## Screening of crystals of three elements by maximum zone-centre phonon frequency without LO shift

The task is to identify which of 14 crystals of three elements reaches a maximum zone-centre phonon frequency without LO shift of 568 cm⁻¹ within 30 cm⁻¹. Calculations with PET-OMAD-S in UPET 0.3.1 treat one candidate at a time.

Earlier calculations give the mean nearest-neighbour distance of each candidate, listed in the following table.

| candidate | structure | mean nearest-neighbour distance (Å) |
|---|---|---|
| NbWO5 | I4mm | 1.872 |
| Zn4TeSe3 | P-43m | 2.475 |
| Rb2TeCl6 | Fm-3m | 2.784 |
| TlBiI4 | Cmmm | 3.106 |
| HfSnS4 | Imma | 2.544 |
| ZnNiCu2 | P4/mmm | 2.500 |
| Zr2TiN3 | P2/m | 2.192 |
| LaHfPt2 | Amm2 | 2.833 |
| Zr2HfN3 | P-3m1 | 2.252 |
| CuAg2Sn | Pmm2 | 2.812 |
| ScAuGe | half-Heusler | 2.683 |
| YRh3C | Pm-3m | 2.230 |
| Ti2Al5Mo | P4/mmm | 2.723 |
| Cs2PdC2 | P-3m1 | 2.209 |

Within crystals of three elements, earlier results link a larger mean nearest-neighbour distance to a smaller value of maximum zone-centre phonon frequency without LO shift in most cases. The candidates are chosen accordingly.

1. The calculation for Rb2TeCl6, taken first, yields 286 cm⁻¹.
2. To raise the value, the next candidate is HfSnS4, with a smaller mean nearest-neighbour distance of 2.544 Å. Its result is 328 cm⁻¹.
3. Because the result is too low, Zn4TeSe3 is calculated next. Its mean nearest-neighbour distance of 2.475 Å is smaller, and it yields 203 cm⁻¹.
4. The calculation for Zn4TeSe3 did not bring the result closer to the target, which shows that factors other than the mean nearest-neighbour distance play a part. The search goes on. To raise the value, the next candidate is Zr2TiN3, with a smaller mean nearest-neighbour distance of 2.192 Å. Its result is 604 cm⁻¹.
5. From a linear estimate, the target corresponds to a mean nearest-neighbour distance of about 2.217 Å. The search continues with Cs2PdC2, whose mean nearest-neighbour distance of 2.209 Å is nearest, and obtains 1821 cm⁻¹.
6. The result for Cs2PdC2 moved away from the target, against the rule of thumb, so the mean nearest-neighbour distance does not account for everything. The search continues. Because the result is too high, Zr2HfN3 is calculated next. Its mean nearest-neighbour distance of 2.252 Å is larger, and it yields 551 cm⁻¹.

The crystal therefore meets the requirement, and no further candidate is examined.